Which of 12 point defects in crystals that contain nitrogen comes to a defect formation energy of 1.4 eV, within 0.1 eV, was determined through successive MACE-MPA-0 calculations in MACE 0.3.16, one candidate per run.

The table below lists the candidates together with their outward shift of the neighbours, taken from earlier calculations.

```
candidate   crystal structure                                               defect  mean outward shift of neighbours (Å)
Hf2CN                    R-3m                    C-on-N antisite, cell of 28 atoms                                -0.012
ZrSi3Ge2N8                 Pm            N vacancy (site 7 of 8), cell of 41 atoms                                -0.104
ZrHfTi4N6                C2/m           N vacancy (next to 6 Ti), cell of 23 atoms                                 0.079
Zr4HfN5                  I4/m  N vacancy (next to 1 Hf and 5 Zr), cell of 29 atoms                                 0.038
Si2GeN4                   R3m           Si vacancy (4-fold site), cell of 27 atoms                                 0.157
TiWN                     P3m1                          W vacancy, cell of 26 atoms                                 0.028
ZrHf3CN3                 I4mm                          C vacancy, cell of 31 atoms                                 0.042
ZrTi2N3                 P-3m1  N vacancy (next to 3 Ti and 3 Zr), cell of 23 atoms                                 0.038
AlBN2                  Pmc2_1   N vacancy (next to 2 Al and 2 B), cell of 63 atoms                                 0.061
ScAlN2                 P4/mmm                  Sc-on-Al antisite, cell of 32 atoms                                 0.078
Sc3AlN                  Pm-3m                          N vacancy, cell of 39 atoms                                 0.048
YInN2                    R-3m                          Y vacancy, cell of 27 atoms                                 0.177
```

Earlier results for point defects in crystals that contain nitrogen show that those with a larger outward shift of the neighbours mostly have a higher defect formation energy, and this trend guided the choice. The initial candidate, the N vacancy in ZrTi2N3, has a calculated defect formation energy of 2.8 eV. As the value is above the target, the C-on-N antisite in Hf2CN is chosen next for its smaller outward shift of the neighbours of -0.012 Å, and it gives 1.5 eV. This crystal is therefore the one that was sought, and the search ended there.